**Tuning the density of AlGaIn6N8 (P3m1) by strain along [0001] under uniaxial stress**

At which strain along [0001] under uniaxial stress does the density of AlGaIn6N8 (P3m1) come to 6.69 g/cm³, within 0.01 g/cm³? We answer this with PBEsol calculations in VASP. Calculations are available only at -4.5, -3, -1.5 and 0 %.

Starting at −1.5 %, we obtain 6.60 g/cm³.
It is known that stretching a crystal usually lowers its density. As the result was too low, the search moved to −3 % and obtained 6.65 g/cm³.
A straight line through the two most recent points meets the target near −4.2 %. The run at −4.5 %, the nearest possible setting, yields 6.69 g/cm³.
This value falls within the tolerance, and no further runs are needed.